The task is set for Cs2RbF3 (I4/mmm). At which biaxial strain in the (110) plane does its band gap come to 7.84 eV, within 0.01 eV? Calculations with PBE0@PBE in GPAW are used to answer this. A separate method, PBE, was used earlier to relax the structures. The runs are limited to -1.2, 0, +1.2 and +2.4 %.

At 0 %, a first value of 7.94 eV is obtained. Too high a value is obtained. One run does not show the direction. A second run is therefore made at +2.4 %, with 7.75 eV. By a linear estimate, about +1.3 % is needed. This is rounded to +1.2 %. There, 7.84 eV is obtained. With this, the tolerance is met after three runs. No further runs are made.